We searched for the biaxial strain in the (0001) plane that brought the mean nearest-neighbour distance of MgZn4S5 (R3m) to 2.368 Å, within 0.001 Å, using PBE calculations performed with Quantum ESPRESSO. The grid of settings comprised -1.5, 0, +1.5 and +3 % only.

The initial setting was 0 %, giving 2.364 Å. Because stretching a crystal usually moves its atoms apart, and the result up to that point was too low, +1.5 % was chosen next. It gave 2.370 Å. The settings 0 % and +1.5 % are neighbours, and the target of 2.368 Å lay between their results. Neither result fell within the tolerance, so the search ended without a match. The closest was +1.5 % at 2.370 Å. A linear estimate between the two put the target near +1.0 %.